We seek, among 9 crystals of two elements, a crystal with a Young's modulus of 49 GPa to within 8 GPa. Each candidate is calculated in turn with rigid-ion Morse, using LAMMPS.

As a starting point, the following table lists the volume per atom for each candidate, as known from earlier calculations.

\begin{tabular}{lrr}
\hline
candidate & structure & volume per atom (Å³) \\
\hline
SiO2 & C2 & 17.853 \\
ZnO & wurtzite & 11.629 \\
MgO & zinc blende & 12.125 \\
ZnO & P6\_3mc & 11.652 \\
SiO2 & Fd-3m & 17.010 \\
SrO & P6\_3/mmc & 20.986 \\
Sc2O3 & R-3c & 11.744 \\
ZnO & zinc blende & 11.656 \\
ZrO2 & Pca2\_1 & 11.414 \\
\hline
\end{tabular}

Earlier results for crystals of two elements show that those with a larger volume per atom mostly have a lower Young's modulus. This guides the choice among the candidates.

Taking SiO2 (Fd-3m) as the first candidate, we obtain a Young's modulus of 140 GPa.

This is too high, so a crystal with a larger volume per atom comes next: SrO, whose volume per atom is 20.986 Å³. It gives 38 GPa.

Since the result falls short of the target, we turn to a smaller volume per atom and take SiO2 (C2), with 17.853 Å³, which gives 51 GPa.

That agrees with 49 GPa within the tolerance, so this crystal is the one we were looking for.